Finding the biaxial strain in the (010) plane that gives Mg2SiGeN4 (Pc) the wanted density

The task is to find out at which biaxial strain in the (010) plane the density of Mg2SiGeN4 (Pc) equals 3.80 g/cm³, within 0.01 g/cm³, using calculations with PBEsol in Quantum ESPRESSO 7.5. Only the settings -0.75, 0, +0.75 and +1.5 % can be used for the runs, so we have to pick from this list.

For a start, we try +0.75 %, which gives 3.76 g/cm³.

The value so far is too low. Since stretching a crystal usually lowers its density, the next run uses 0 %, and it gives 3.80 g/cm³.

This result is within the tolerance, and we are done after two runs.